### Selecting from crystals that contain tin on the basis of band gap

Using GPAW 26.7.0 at the TASK level, we calculate the band gap of 9 crystals that contain tin one at a time until a value of 2.63 eV, within 0.07 eV, is found. The calculations employ structures relaxed in advance with rev-vdW-DF2. Each candidate is listed below together with its mean atomic mass, which is known beforehand.

| candidate | mean atomic mass (u) |
|---|---|
| Ge2Sn2TeSe2S (Pm) | 87.54 |
| PbSnS2 (R-3m) | 97.51 |
| Sn4TeSeS2 (Pmm2) | 93.19 |
| SnPSe3 (C2/m) | 77.32 |
| Zn5Sn3TeSe7 (Pm) | 85.21 |
| PbSnS2 (Cm) | 97.51 |
| MgSnSe2 (P4mm) | 75.24 |
| SrSnO2 (P4mm) | 59.58 |
| GeSnO2 (Cm) | 55.83 |

Among crystals that contain tin, previous calculations show that a higher mean atomic mass generally accompanies a smaller band gap. The selection is informed by this correlation.

The initial calculation, for SnPSe3, returns a band gap of 1.18 eV. As this falls short of the target, a crystal with a lower mean atomic mass is chosen next: GeSnO2, with 55.83 u, which gives 2.59 eV. The target is met by GeSnO2, at 2.59 eV, after two runs.